Using PBE in GPAW 26.7.0, I searched for the strain along [010] under uniaxial stress at which the calculated transverse strain of TaNbP2 (Imm2) equals 0.154 % to within 0.030 %. Calculations can be carried out only at the following settings: -1, -0.5, +0.5 and +1 %.

My first run used +1 % and gave a value of −0.322 %. It is known that a crystal that is stretched in one direction usually shrinks across it. As my value so far was too low, I moved to +0.5 %, where the calculation gave −0.159 %.

From a linear estimate through the last two points, the target should lie at roughly −0.46 %. I chose −0.5 % as the nearest available setting, which gave 0.162 %. The result agrees with the target within the tolerance, and the search was complete after three runs.